# Adjustment of biaxial strain in the (001) plane to reach a chosen density of states near the Fermi level for Ti2WMoSi4 (Pm)

This section determines the biaxial strain in the (001) plane at which the density of states near the Fermi level of Ti2WMoSi4 (Pm) reaches 0.50 states/eV per atom, within 0.01 states/eV per atom. The answer is obtained from WC calculations in FLEUR MaX-R8.1. Structural relaxation preceded the calculations and was carried out with PBE. The available runs are restricted to the settings 0, +1, +2 and +3 %.

A first calculation at +2 % gives 0.46 states/eV per atom.

The result lies below the target. To establish the direction, a second calculation is carried out at +1 %, which yields 0.50 states/eV per atom. This meets the target within the tolerance, and the search is concluded.